Calculations with LDA in GPAW are used to determine the biaxial strain in the (100) plane at which WMoTe2S2 (Cm) has a density of 7.80 g/cm³, to within 0.01 g/cm³. It should be kept in mind that the calculations were restricted to -0.75, 0, +0.75 and +1.5 %.

The search opens with a run at 0 %, which gives 7.89 g/cm³. The current value is too high, and the physics offers a clear guide here: stretching a crystal usually lowers its density. Following this, the search turns to +0.75 %, where the value is 7.82 g/cm³.

That moved toward the target without reaching it. Continuing in the same direction to +1.5 % gives 7.76 g/cm³. Between the adjacent settings +0.75 % and +1.5 %, the results enclose the target of 7.80 g/cm³, but each lies outside the tolerance, so no setting qualifies. The closest result, 7.82 g/cm³, comes from +0.75 %. A linear estimate puts the crossing at about +1.00 %.